Which of these 9 crystals of space group P3m1 that contain carbon comes to a longitudinal speed of sound of 6.747 km/s within 0.100 km/s? Candidates are taken one at a time, with PET-OMat-S calculations in UPET 0.3.1.

Values of volume per atom already calculated for the candidates:

| candidate | volume per atom (Å³) |
|---|---|
| NbSi5C6 | 11.1 |
| HfCrCN | 10.2 |
| TiMoC | 12.7 |
| Ti2NbCN2 | 10.3 |
| Cr4MoAs4C | 13.2 |
| TaVC | 12.5 |
| HfCrC | 13.0 |
| Ti2Si3C5 | 11.6 |
| Ta3Nb5C8 | 11.7 |

Among crystals of space group P3m1 that contain carbon, a larger volume per atom has mostly gone with a lower longitudinal speed of sound in earlier results. The search uses this as a guide.

The first candidate is HfCrC, and its longitudinal speed of sound comes out as 4.815 km/s.

That is too low, so a crystal with a smaller volume per atom is next: Ti2Si3C5, whose volume per atom is 11.6 Å³. It gives 9.361 km/s.

The last two results, joined by a straight line, point to a volume per atom of about 12.4 Å³. Running TaVC (12.5 Å³), the nearest remaining, gives 5.653 km/s.

Since that is too low, Ta3Nb5C8 is run next for its smaller volume per atom (11.7 Å³). It gives 6.375 km/s.

Search closed without a match. On the results so far and the rule guiding the search, the crystal sought should have a volume per atom between 11.6 Å³ and 11.7 Å³, but none of the untried candidates falls in that range. The nearest result was that of Ta3Nb5C8, at 6.375 km/s.